### Looking among crystals that contain nitrogen for one with a given minimum direct gap

Which of these 12 crystals that contain nitrogen has a minimum direct gap of 4.658 eV, give or take 0.100 eV? One candidate at a time, PBEsol calculations in the unnamed code answer that.

Earlier calculations give the mean nearest-neighbour distance of every candidate, listed below.

\begin{tabular}{lrr}
\hline
candidate & structure & mean nearest-neighbour distance (Å) \\
\hline
Sc2AlGaN4 & Cm & 2.1046 \\
YSc2InN4 & I-4m2 & 2.2371 \\
MgGeN2 & R-3m & 2.0790 \\
Y3Sc2AlN6 & C2/m & 2.2248 \\
CdGeN2 & Pna2\_1 & 1.9525 \\
YGa2In3N6 & P3m1 & 2.2642 \\
Si3N4 & P31c & 1.7315 \\
Y4InN5 & R-3m & 2.4012 \\
HfGe2N4 & Cc & 1.8576 \\
Al2Ga3InN6 & P3m1 & 1.9349 \\
Si3Ge3N8 & P-6 & 1.7658 \\
Si5GeN8 & I-4 & 1.7494 \\
\hline
\end{tabular}

For crystals that contain nitrogen, earlier results suggest that a larger mean nearest-neighbour distance usually comes with a smaller minimum direct gap, so the choice follows that trend.

The first candidate is Sc2AlGaN4, and its minimum direct gap comes out as 1.456 eV.

With the last result too low, Si3N4 follows (mean nearest-neighbour distance 1.7315 Å, which is smaller), and it gives 4.613 eV.

With that, the search is over, since this crystal meets the target within tolerance.